### Matching a wanted mean nearest-neighbour distance among crystals of space group Pmm2

Which of 10 crystals of space group Pmm2 has a mean nearest-neighbour distance of 2.1371 Å, within 0.0300 Å? I calculated the mean nearest-neighbour distance with MACE-MPA-0 in MACE 0.3.16, one candidate at a time. Here is the mean atomic mass of each candidate, known in advance:

\begin{tabular}{lr}
\hline
candidate & mean atomic mass (u) \\
\hline
Ba2HfTiO6 & 59.7 \\
SiGe & 50.4 \\
BaZnAsI & 101.1 \\
Ta3Zn & 152.1 \\
HfTi2Ta3N6 & 75.1 \\
HfTa3W2N6 & 97.8 \\
ZrWS2 & 84.8 \\
Co8SiGe3 & 59.8 \\
Zr4Hf3Pb & 138.4 \\
ScTaPb2O6 & 73.6 \\
\hline
\end{tabular}

For crystals of space group Pmm2, earlier results show a clear tendency: a higher mean atomic mass mostly comes with a larger mean nearest-neighbour distance. I let this guide the choice.

The search opens with HfTa3W2N6, whose mean nearest-neighbour distance turns out to be 2.1866 Å. The result is above the target, so I picked ZrWS2, whose mean atomic mass is lower at 84.8 u. It gives 2.5267 Å. The result for ZrWS2 moved away from the target, against the rule of thumb, so the mean atomic mass is not all that counts. I carried on with the search. Since the value is too high, I chose Ba2HfTiO6, with a mean atomic mass of 59.7 u, which is lower. The result is 2.1564 Å. With this, the search is over: this crystal is the one I was after.